### Finding the biaxial strain in the (001) plane at which NbVN2 (Pmm2) reaches a target volume per atom

The aim of this numerical experiment is to find the biaxial strain in the (001) plane at which the volume per atom of NbVN2 (Pmm2) reaches 9.62 Å³, within 0.02 Å³, using r2SCAN calculations in the unnamed code. Runs are available at -0.8, 0, +0.8 and +1.6 % and at no other setting.

A first calculation at +0.8 % gives a value of 9.84 Å³.
As the current result is too high and stretching a crystal usually gives it more volume, the search continues on the side this indicates, with 0 %. That run gives 9.73 Å³.
A linear estimate based on the two latest runs puts the target near -0.80 %. Running at -0.8 %, the nearest available setting, we obtain 9.62 Å³.
That is close enough to the target, so the search stops at this point, having taken three runs.